### Selecting one of the films with (100) faces by its net spin moment per atom

The question is which of the 10 films with (100) faces reaches a net spin moment per atom of 0.85 μB within 0.06 μB. Each candidate gets its own calculation with PBE in Quantum ESPRESSO 7.5. The table below gives the density of states near the Fermi level of each candidate, taken from earlier calculations.

```
candidate,crystal structure,film,DOS within 0.2 eV of the Fermi level (states/eV per atom)
CoCu(100),C2/m,12.3 Å,0.896
Fe5Ni(100),Cmmm,4.0 Å,0.899
Mn3Cr2Al5Ge5(100),–,"10 Å, Cr at the surface",0.532
V2SO3(100),–,"9 Å, S at the surface",0.390
MnCoAs2(100),Pmn2_1,6.9 Å,0.601
YFe2B2(100),I4/mmm,3.6 Å,0.740
TiTaO4(100),I-4m2,3.9 Å,0.472
FeNi(100),C2/m,16.4 Å,0.976
Fe2Ni3(100),C2/m,10.8 Å,1.054
LiLaVO4(100),P4/nmm,3.8 Å,0.351
```

In films with (100) faces, density of states near the Fermi level and net spin moment per atom mostly rise together, according to earlier results. So a higher density of states near the Fermi level points to a larger net spin moment per atom. This guides the choice.

Mn3Cr2Al5Ge5(100) goes first and gives 0.77 μB.

The result is below the target, so a crystal with a higher density of states near the Fermi level comes next. This is MnCoAs2(100), with 0.601 states/eV per atom. Its result is 0.75 μB.

The rule of thumb fails for MnCoAs2(100), since the result moved away from the target. More than the density of states near the Fermi level plays a role. The search goes on. With the value below the target, we turned to YFe2B2(100), whose density of states near the Fermi level is higher at 0.740 states/eV per atom, giving 0.75 μB.

This is below the target. A candidate with a higher density of states near the Fermi level is needed, and CoCu(100) (0.896 states/eV per atom) is chosen. It gives 0.84 μB.

This is the crystal sought. The search took four runs.